The question was at which biaxial strain in the (110) plane the density of PtRh (P4/mmm) would reach 17.497 g/cm³, within 0.020 g/cm³. Calculations with PBEsol in VASP 6.6.1 were used to answer it. No settings other than -1.6, -0.8, 0, +0.8 and +1.6 % could be used for the runs.

Starting at +1.6 %, the calculation gave 17.132 g/cm³.

The value obtained so far was too low. Since stretching a crystal usually lowers its density, the next run used +0.8 %, which gave 17.251 g/cm³.

A linear estimate from the last two runs placed the target near -0.85 %. The run was made at the nearest available setting, -0.8 %, and gave 17.498 g/cm³.

The result was therefore close enough to the target of 17.497 g/cm³, and no further runs were made.